## Finding the share of Hf replaced by Ti that gives HfS2 (CdI2 type) a chosen density

The question is which share of Hf replaced by Ti brings the density of HfS2 (CdI2 type) to 4.89 g/cm³, within 0.10 g/cm³. Calculations with PBE+D3(BJ) in VASP 6.6.1 answer it. The available settings are 0, 25, 50, 75 and 100 %. No others can be run.

At 25 %, the first result is 5.63 g/cm³. The value is too high, and one run gives no direction. So the next run is at 50 %. It gives 4.96 g/cm³. This meets the target of 4.89 g/cm³ within the tolerance. The search stops after two runs.